Here it is shown how one of 8 crystals of space group Fd-3m can be found with an effective electron mass within 0.030 mₑ of 0.123 mₑ. Each calculation is made with r2SCAN in GPAW 26.7.0 and covers a single candidate. For each candidate, the band gap has been calculated before. The values are as follows.

```
candidate  band gap (eV)
Ge3N4                2.6
In2Ge2O7             2.0
GeO2                 3.4
TiO2                 3.8
Sn3N4                0.9
Si3N4                4.1
La2Ti2O7             3.3
Sn2Bi2O7             3.1
```

In earlier results for crystals of space group Fd-3m, crystals with a larger band gap mostly showed a larger effective electron mass. Candidates are therefore picked with this trend in mind.

1. The first candidate is TiO2, for which an effective electron mass of 0.961 mₑ is obtained.
2. The result lies above the target. For this reason Sn3N4 is taken next, as its band gap is smaller (0.9 eV). A value of 0.116 mₑ is obtained.

Since the result is close enough to the target, 0.123 mₑ, this crystal is taken as the answer.